Out of 12 films that contain tellurium, one with an electron affinity of 4.13 eV is wanted, within 0.07 eV. The electron affinity of each candidate is calculated separately, with HSE06@PBE in GPAW 26.7.0. Structural relaxation was done in advance with PBE, and these calculations start from the relaxed structures. From earlier calculations, the band gap is already known for each candidate. The values are as follows.

| candidate | crystal structure | film | band gap (eV) |
|---|---|---|---|
| Zn3Te2S(010) | Cm | 6.3 Å | 2.4 |
| MgTe(110) | zinc blende | 6.9 Å | 3.1 |
| Mg3Te2Se(10-10) | P6_3mc | 7.8 Å | 3.0 |
| KInTe2(101) | I4/mcm | 5.7 Å | 2.5 |
| CsKTe3(110) | Cmc2_1 | 6.9 Å | 1.8 |
| Ge2SnTe2S(010) | Cm | 4.2 Å | 1.5 |
| ZrGeTe4(110) | Cmc2_1 | 3.8 Å | 2.0 |
| Mg2ZnTe2S(11-20) | P3m1 | 4.3 Å | 3.3 |
| As2Te3(100) | C2/m | 13.9 Å | 0.9 |
| HgTe(10-10) | P3_221 | 9.6 Å | 1.2 |
| KNaTe(001) | Pnma | 4.7 Å | 2.5 |
| Te5Se(100) | C2 | 11.7 Å | 1.0 |

The selection is guided by a trend seen in earlier results for films that contain tellurium: a larger band gap mostly comes with a smaller electron affinity.

We start with KInTe2(101), which gives 2.43 eV.

The result is below the target. We therefore move to a crystal with a smaller band gap, namely As2Te3(100) (0.9 eV), which gives 4.17 eV.

This crystal meets the requirement, and the search ends here.